I looked for an effective electron mass of 3.58 mₑ, within 0.10 mₑ, among 13 crystals that contain zinc. Each candidate was calculated in turn, using rVV10 in the unnamed plane-wave code. Earlier calculations give the band gap for each candidate:

| candidate | band gap (eV) |
|---|---|
| ZnPbS2 (P6_3mc) | 0.798 |
| ZnSi2H6 (P2_1/c) | 2.449 |
| ZnGeO2 (P2_1/m) | 1.038 |
| ZnPbO2 (Pmma) | 0.686 |
| ZnH10C10I4N2 (P2_1/c) | 1.094 |
| ZnMoO4 (C2/c) | 2.540 |
| ZnCoS2 (P-4m2) | 0.425 |
| ZnPbTe2 (P3m1) | 0.334 |
| ZnGe3O4 (Pmm2) | 0.975 |
| ZnGeSn2O4 (P4/nmm) | 0.865 |
| ZnCdC2N4 (R-3m) | 2.077 |
| ZnCdC2N4 (P-3m1) | 2.072 |
| ZnSn3O4 (Pmm2) | 0.717 |

Earlier results for crystals that contain zinc show that those with a larger band gap mostly have a larger effective electron mass. I used that to pick the next candidate.

1. The first run was for ZnGe3O4. It gave an effective electron mass of 0.80 mₑ.
2. That falls short. A crystal with a larger band gap should help, so I ran ZnMoO4, whose band gap is 2.540 eV. It gave 3.54 mₑ.

ZnMoO4 hits the target at 3.54 mₑ, after two runs.